It is to be determined at which biaxial strain in the (001) plane the volume per atom of Sr2RuS2O2 (Imm2) is 18.25 Å³, with a tolerance of 0.04 Å³. PBEsol calculations in VASP are used for this. The runs are limited to -1, 0, +1 and +2 %, and no other settings can be calculated.

A first run was made at 0 %, giving 17.76 Å³. With the value so far being too low, the search is moved towards +1 %, because stretching a crystal usually gives it more volume. This run gives 18.01 Å³. The linear estimate based on the last two runs is about +2.0 %. Since +2 % is the nearest available setting, it was chosen, giving 18.26 Å³. The result lies within the tolerance of the target, and no further runs are made. In total, three runs were required.